Adjusting biaxial strain in the (0001) plane to reach a target volume per atom in Si3Sn2Pb3 (R3m)

This section finds the biaxial strain in the (0001) plane at which the volume per atom of Si3Sn2Pb3 (R3m) comes to 32.004 Å³, within 0.090 Å³, using calculations with PBEsol in CP2K 2026.2. Calculations are available only at -2, -1, 0, +1 and +2 %.

The first run, at 0 %, gives 32.508 Å³. The value found up to this point is too high. Stretching a crystal usually gives it more volume, so the search moves to −1 %, where the result is 32.046 Å³. The target is reached within the tolerance, and the search finishes here.